Here we search 9 crystals that contain boron for one with a transverse speed of sound of 5.461 km/s, accepting a deviation of 0.100 km/s. The calculations, made one candidate at a time, use PET-OMAD-S+D3(BJ) in UPET 0.3.1. Before we begin, we collect the known values of mean atomic mass for all candidates in a table.

\begin{tabular}{lr}
\hline
candidate & mean atomic mass (u) \\
\hline
AlB3P4 (P-4m2) & 23 \\
BP (zinc blende) & 21 \\
Al2In4B2Sb3As5 (Pm) & 80 \\
Al2BSb2As (I-4m2) & 64 \\
Al4B3As6N (R3m) & 43 \\
Al2In4B2Sb3As5 (C2) & 80 \\
In2BN3 (Cmc2\_1) & 47 \\
GaAg2BTeSe3 (P1) & 83 \\
B5SbAs2P2 (I-4m2) & 39 \\
\hline
\end{tabular}

Within crystals that contain boron, earlier results show that the transverse speed of sound is mostly lower when the mean atomic mass is higher. This observation guides the choice that follows.

To begin with, we calculate GaAg2BTeSe3 and find a transverse speed of sound of 1.817 km/s.

This is too low, so we next choose a crystal with a lower mean atomic mass: AlB3P4, whose mean atomic mass is 23 u. It gives 5.458 km/s.

This crystal therefore meets the target of 5.461 km/s, and the search is complete. It took two runs.